**Cd4TeSe3 (P3m1): finding the biaxial strain in the (0001) plane that gives a target density**

To find the biaxial strain in the (0001) plane at which Cd4TeSe3 (P3m1) has a density of 5.577 g/cm³, within 0.020 g/cm³, a series of PBE calculations was run in GPAW. Runs can be performed at -2.4, -1.2, 0, +1.2 and +2.4 %, and at no settings in between.

The first run, at 0 %, gives 5.433 g/cm³. At this point the result is too low. It is known that stretching a crystal usually lowers its density. This points the search toward −2.4 %, where the value is 5.590 g/cm³. The result lies within the tolerance, and the search is complete after two runs.